**Searching films with (111) faces for a target work function**

Among 8 films with (111) faces, we want the one whose work function lies within 0.1 eV of 4.9 eV. We calculate the work function for one candidate at a time with PBEsol, using VASP. The table below lists the mean nearest-neighbour distance of each candidate, taken from earlier calculations.

| candidate | crystal structure | film | mean nearest-neighbour distance (Å) |
|---|---|---|---|
| Pd(111) | fcc | 17.9 Å | 2.735 |
| ZnAg3(111) | – | 9 Å, Ag at the surface | 2.805 |
| Ta(111) | – | 13 Å, Ta at the surface | 2.737 |
| Co(111) | – | 10 Å, Co at the surface | 2.413 |
| In(111) | bcc | 10.7 Å | 3.081 |
| Al3Rh(111) | Cu3Au type | 4.4 Å | 2.675 |
| ScPd3(111) | Cu3Au type | 6.8 Å | 2.749 |
| Co3Mo(111) | Cu3Au type | 6.1 Å | 2.461 |

For films with (111) faces, previous results indicate that the work function mostly falls as the mean nearest-neighbour distance rises: a larger mean nearest-neighbour distance tends to mean a smaller work function. The choice of candidate follows this trend.

The calculation for Ta(111), our first candidate, returns 3.9 eV. That is below the target, so the next candidate should have a smaller mean nearest-neighbour distance: Co(111), whose mean nearest-neighbour distance is 2.413 Å. It gives 5.2 eV. According to a straight line through the two most recent results, the target corresponds to a mean nearest-neighbour distance of about 2.488 Å. The candidate closest to this value is Co3Mo(111), with 2.461 Å, and it produces 5.2 eV. Too high. We move to a crystal with a larger mean nearest-neighbour distance, namely Al3Rh(111) (2.675 Å), which gives 4.7 eV. Based on the results so far and the rule used to guide the search, the crystal we want should have a mean nearest-neighbour distance between 2.461 Å and 2.675 Å. None of the remaining untried candidates falls in that range. The closest result was that of Al3Rh(111), at 4.7 eV.